Among 10 crystals of three elements, I look for a volume per atom of 16.4 Å³ within 0.4 Å³. Each candidate is calculated in turn with PBEsol in VASP. For guidance, the table below gives the known mean atomic mass of each candidate.

```
candidate          mean atomic mass (u)
Al6Ni2Ru (P-3m1)                   42.3
WBiO4 (I4_1/a)                     76.1
TiAgPd2 (Heusler)                  92.1
Tl2SiF6 (Fm-3m)                    61.2
Ga3AsN2 (P6_3mc)                   52.0
MnZnTe2 (Pmmm)                     93.9
In8SeS7 (Cm)                       76.4
TlAgSe2 (I-42d)                   117.5
Ni4SiGe (C2/m)                     55.9
Cu2BiS3 (P2_1/c)                   72.0
```

Among crystals of three elements, a higher mean atomic mass has mostly gone with a larger volume per atom in earlier results, and I rely on this to choose among the candidates.

The first candidate is TlAgSe2, for which I obtain 28.4 Å³.

The value lies above the target, so I select Tl2SiF6, with a lower mean atomic mass of 61.2 u. I find 16.5 Å³.

I therefore take this crystal as the one I was looking for, since its result meets the target within the tolerance. In total I made two runs.